# Adjustment of biaxial strain in the (0001) plane to reach a target in-plane stress in Y3Sc3InN7 (R3m)

Calculations with PET-OMat-S in UPET are used to find the biaxial strain in the (0001) plane at which the in-plane stress of Y3Sc3InN7 (R3m) comes to 2.956 GPa, to within 0.600 GPa. Calculations are available only at -1.5, -0.75, +0.75 and +1.5 %.

Initially, a run is made at −0.75 %. It returns −2.958 GPa.
The value obtained so far is too low. Since more stretching needs more tensile stress, the next setting is +1.5 %, which gives 5.461 GPa.
A straight line through the last two runs reaches the target at about +0.83 %. The nearest available setting lies at +0.75 %, where the result is 2.779 GPa.
The value is thus close enough to the target of 2.956 GPa, and the search concludes.